## Searching crystals of space group P-3m1 that contain carbon for a target mean nearest-neighbour distance

Among 11 crystals of space group P-3m1 that contain carbon, one is sought whose mean nearest-neighbour distance is 2.051 Å within 0.010 Å. Calculations with PET-OMat-S in UPET are run on one candidate after another.

The table below gives the mean atomic mass of each candidate, which is known beforehand.

```
candidate  mean atomic mass (u)
Zr4In2CN                  77.57
HfTa2C3                   96.07
K2PdC2                    41.73
Hf2Ti4CN                  71.81
TiTaNbC3                  59.63
Cs4AgRhC4                 79.05
Zr2CN                     52.12
Zr4Sn2CN                  78.54
Cr2W4CN                  108.17
ZrAl4C4                   27.47
HfTi2C2N                  52.04
```

Earlier results for crystals of space group P-3m1 that contain carbon show that those with a higher mean atomic mass mostly have a larger mean nearest-neighbour distance. We use this to choose the next candidate.

The search opens with Cs4AgRhC4, whose mean nearest-neighbour distance is 2.267 Å.

The last result sits above the target. Next comes K2PdC2, with its lower mean atomic mass of 41.73 u, and it gives 2.127 Å.

Since the result is too high, we turn to ZrAl4C4, which has a lower mean atomic mass (27.47 u). It gives 2.048 Å.

That matches 2.051 Å within the tolerance, so this is our crystal.